Target: a volume per atom of 13.25 Å³ for NiPtSi2 (Pmn2_1), within 0.02 Å³, reached by adjusting the biaxial strain in the (001) plane. Method: PET-MAD-S 1.6, in UPET 0.3.1. The possible settings for a run are limited to -3, -2, -1 and 0 %, so the answer has to be found among these values.

Run 1 is made at 0 %. It gives 13.60 Å³. The value so far is too high. Since stretching a crystal usually gives it more volume, the next run moves to -1 %, which gives 13.48 Å³.

Assuming a straight-line dependence through the last two runs, the target would be met at about -2.9 %. At -3 %, the nearest available setting, the result is 13.24 Å³. The result lies close enough to the target of 13.25 Å³, and the search stops after three runs.

The following table gathers the runs described so far, listed in the sequence in which they were performed.

| strain (%) | volume per atom (Å³) |
|---|---|
| 0 | 13.60 |
| -1 | 13.48 |
| -3 | 13.24 |